Target for CaTe (NiAs type): a lattice parameter c of 6.6909 Å, within 0.0500 Å. I vary the share of Ca replaced by Zn and calculate each setting with PET-OMat-S in UPET 0.3.1. My calculations are restricted to 0, 33.3, 50, 83.3 and 100 %, so the answer has to come from those runs.

First run at 83.3 %: 6.9119 Å. That is too high, and one run does not tell me which way to move, so I try 33.3 % next. It gives 7.3528 Å. The value moved away from the target, so I switch to the other side, 100 %, and get 6.6700 Å. The result matches the target of 6.6909 Å closely enough, so I end the search. For exactly 6.6909 Å, interpolation between the runs gives a setting of about 98.6 %.